For 13 crystals that contain oxygen, the band gap is calculated with WC in Quantum ESPRESSO, candidate by candidate, until one reaches 5.627 eV within 0.200 eV. Before these calculations, all structures had been relaxed with HSE06. The table below gives the known mean atomic mass for every candidate.

| candidate | structure | mean atomic mass (u) |
|---|---|---|
| Ga2O3 | R-3c | 37.5 |
| MgSiO3 | Cmcm | 20.1 |
| LaInAu2O4 | C2/m | 89.0 |
| Hf2SiGeO8 | I-4m2 | 48.8 |
| Li2O | Pnma | 10.0 |
| HfTiZn2O6 | R3 | 45.3 |
| ZrO2 | P2_1/c | 41.1 |
| Ba2LaTaO6 | R-3 | 69.1 |
| ZrTiZn2O6 | R3 | 36.6 |
| TiZn2GeO6 | R3 | 34.7 |
| LaAlAu2O4 | C2/m | 78.0 |
| Ba2TaAsO6 | Fm-3m | 62.7 |
| ZrHfSiGeO8 | I-4m2 | 41.5 |

Among crystals that contain oxygen, a higher mean atomic mass mostly goes with a smaller band gap, according to earlier results. This guides the choice of candidates.

First calculated is ZrTiZn2O6. Its band gap comes out as 3.161 eV. With the value too low, Li2O follows, with a lower mean atomic mass of 10.0 u. It yields 5.713 eV. The result is close enough to the target, and the search stops at this crystal.